To find where the Debye temperature of ScSb (rock salt) comes to 377.6 K, within 10.0 K, we vary the share of Sb replaced by P and calculate each setting with PBEsol in Quantum ESPRESSO. Only the settings 0, 25, 50, 75 and 100 % are available for calculation.

The search opens at 100 % with a result of 557.2 K. The search starts at an extreme setting, and the value there is too high. That leaves only one direction to go. Setting 50 % comes next and yields 380.9 K. That is within the tolerance, so the search stops here.